Matching a set ionisation energy within a group of films that contain scandium

Calculations with r2SCAN in VASP search 15 films that contain scandium for an ionisation energy of 3.79 eV, within 0.10 eV. One candidate is calculated at a time. For each candidate, the band gap was calculated earlier. These values appear below.

```
candidate          crystal structure    film  band gap (eV)
ScCuTe2(11-20)                  P3m1   8.5 Å          1.202
ScInO3(11-20)                   P3m1  11.8 Å          2.618
Sc2O3(100)                      C2/m  11.3 Å          4.275
Cs2ScCoBr6(10-10)              P-3m1  13.1 Å          1.188
Sc2HfGeO7(010)                    Cm   8.8 Å          4.453
Sc2TaNbO8(001)                  Immm   3.4 Å          2.570
YScO3(010)                    P2_1/m   5.6 Å          3.528
ScN(110)                 zinc blende  10.3 Å          1.872
YScInN3(100)                    C2/m   9.8 Å          1.094
YScN2(100)                    P4/nmm  10.1 Å          0.869
Sc3AlN4(11-20)                  R-3m   4.6 Å          0.282
Sc2GaN3(100)                  Cmc2_1  16.1 Å          1.369
ScAlIn2N4(010)                    Cm   8.5 Å          1.480
ScGaN2(10-10)                   R-3m   5.4 Å          1.167
Sc4AlN5(010)                    Immm   6.6 Å          0.858
```

For films that contain scandium, earlier results link a larger band gap with a higher ionisation energy in most cases. The choice of the next candidate followed this rule.

First, ScGaN2(10-10) is tried. It gives an ionisation energy of 3.64 eV. This lies below the target. A larger band gap is needed. Sc2GaN3(100) has 1.369 eV and gives 3.04 eV. Contrary to the rule of thumb, Sc2GaN3(100) gives a result further from the target. The band gap does not account for everything. The search continues. Since the result lies below the target, the next candidate should have a larger band gap. This is ScN(110), with 1.872 eV, and its calculation gives 3.72 eV. The crystal meets the condition. The search took three runs.